The search concerns PdPt3Si3Ge (Pm) and asks which strain along [010] under uniaxial stress brings its volume per atom to 15.67 Å³, within 0.01 Å³. The answer is obtained from PET-OMat-S calculations in UPET. Calculations are available only at -1, 0, +1 and +2 %.

Starting at -1 %, the calculation gives 15.61 Å³. So far the result is too low. It is known that stretching a crystal usually gives it more volume. The search therefore moves to 0 %, and the result there is 15.65 Å³.

Since the previous step went the right way but fell short, the next setting lies further on, at +1 %. It gives 15.68 Å³. This satisfies the tolerance. The search therefore ends, having required three runs in total. If interpolated between the runs, a value of exactly 15.67 Å³ is obtained at approximately +0.67 %.

All runs are listed in the following table in the order of their execution.

| strain (%) | volume per atom (Å³) |
|---|---|
| -1 | 15.61 |
| 0 | 15.65 |
| 1 | 15.68 |